At which biaxial strain in the (001) plane does the volume per atom of WMo2S6 (Cm) come to 17.34 Å³, to within 0.07 Å³? Calculations with PET-MAD-S 1.6+D3(BJ) in UPET 0.3.1 are used to find out. Runs are limited to -1.5, 0, +1.5 and +3 %.

A first calculation at 0 % yields 17.80 Å³.

Stretching a crystal usually gives it more volume, and the value so far is too high. The next run accordingly uses -1.5 % and yields 17.35 Å³. The result is within the tolerance, so no further runs are needed. Total: two runs.